Our goal was a volume per atom of 22.76 Å³, within 0.02 Å³, for AlAs (zinc blende). The question was which strain along [110] under uniaxial stress gave this, and we found out by calculation with PET-OMAD-S in UPET. We restricted ourselves to -3.6, -2.4, -1.2 and 0 %, because no calculations could be carried out at any other setting.

Our first run was at 0 %. It gave 22.90 Å³.
We were too high at this stage. Since stretching a crystal usually gives it more volume, we moved to -2.4 %, on the side that should correct this. That run gave 22.62 Å³.
Using a linear estimate from the last two runs, we expected the target at about -1.2 %. The run at -1.2 %, the nearest available setting, gave 22.76 Å³.
That result fell within the tolerance of the target, and we ended the search after three runs.